For Si3GeSnC3 (P3m1), the pressure is varied until the calculated mean nearest-neighbour distance equals 1.994 Å within 0.001 Å. All runs use rev-vdW-DF2 in Quantum ESPRESSO. Calculations are available only at the following settings: 0, 1.5, 3, 4.5 and 6 GPa.

The first run, at 0 GPa, gives 2.010 Å. The value so far is too high. Since pressure usually brings the atoms closer together, the next run uses 1.5 GPa, which gives 2.004 Å. The linear estimate based on the last two runs is approximately 4.0 GPa. The closest setting that can be used is 4.5 GPa, and it yields 1.992 Å. As the runs at 1.5 GPa and 4.5 GPa bracket the target, 3 GPa is tried next. It gives 1.997 Å. No setting is found. The target of 1.994 Å falls between the results of 3 GPa and 4.5 GPa, which are adjacent settings, and neither is within the tolerance. The result for 4.5 GPa, 1.992 Å, is the closer of the two. Linear interpolation gives about 3.9 GPa as the setting that would meet the target.